Exercise: at which biaxial strain in the (110) plane does the in-plane stress of Zr2Hf2NbN5 (I4/mmm) reach -10.56 GPa, within 1.00 GPa? We answer this with PET-OMat-S calculations in UPET. Consider only -2, -1, +1 and +2 %, since runs at any other setting are not possible here.

Start with -2 %. The result is -13.04 GPa. With the value too low, the next setting is chosen on the side indicated by the fact that more stretching needs more tensile stress. This is +1 %, and the result is 5.52 GPa. The results at -2 % and +1 % bracket the target. A run at -1 % follows and gives -6.12 GPa. The target -10.56 GPa is bracketed by the adjacent settings -2 % and -1 %, but no setting gives a result within the tolerance. Of the two, -2 % is closer, at -13.04 GPa. A linear estimate places the target at about -1.6 %.